The aim is to find, by calculation with PBE in VASP, the strain along [010] under uniaxial stress for which the maximum atomic spin moment of Ti2IrRuO8 (Cmm2) equals 0.651 μB within 0.008 μB. Calculations are available at -3, -2, -1 and 0 % and at no other settings.

At -2 %, the starting point, the result is 0.539 μB. This is too low. Since a single run does not show in which direction to move, a second run is made at 0 %. It gives 0.655 μB. With this result inside the tolerance, the search stops here, having taken two runs. If the runs are interpolated, the setting for exactly 0.651 μB comes out at about -0.07 %.